# Tuning the density of GaN (zinc blende) by biaxial strain in the (001) plane

Here we look for the biaxial strain in the (001) plane at which the density of GaN (zinc blende) equals 6.16 g/cm³, within 0.01 g/cm³, based on LDA calculations in SIESTA 5.4.2. Runs are available only at the following settings: -2.4, -1.2, 0, +1.2 and +2.4 %.

The search starts at 0 %, which gives 6.23 g/cm³.
So far the result is too high. It is known that stretching a crystal usually lowers its density, which points the search toward +2.4 %. That run gives 6.11 g/cm³.
From a straight line through the two latest results, the target should be reached at roughly +1.4 %. At +1.2 %, the nearest setting available, the result is 6.16 g/cm³.
That is within the tolerance of the target, so the search ends after three runs in total.